Among 11 crystals that contain calcium, one was sought with a bulk modulus of 67.73 GPa, within 1.00 GPa. The PBEsol calculations, run in GPAW 26.7.0, took one candidate at a time. Below are the candidates together with their formation energy, as found in earlier calculations.

| candidate | structure | formation energy (eV/atom) |
|---|---|---|
| Rb2CaHfSe4 | C2/m | -1.4915 |
| Ca2BiSbO6 | C2/m | -2.1024 |
| SrCa2PbO | P4/mmm | -1.5703 |
| Ca2TeSe | P4/mmm | -1.8139 |
| CaMoS4 | I4_1/a | -0.8761 |
| Ba2CaF6 | P-3m1 | -3.8461 |
| CsCaF3 | cubic perovskite | -3.4718 |
| Ca3GeSe4 | Pm-3m | -1.5577 |
| CaTi2PbO6 | Pmm2 | -2.7741 |
| Ca2Sn | antifluorite | -0.6421 |
| Ca3SbN | Pm-3m | -1.1608 |

The choice of candidates drew on a pattern seen earlier in crystals that contain calcium: where the formation energy was higher, the bulk modulus was mostly lower. The search began with Ca2TeSe, which gave 45.38 GPa. That was too low, so the next candidate had a lower formation energy: CaTi2PbO6, with -2.7741 eV/atom. It gave 67.13 GPa. With that result, the search had found its crystal after two runs.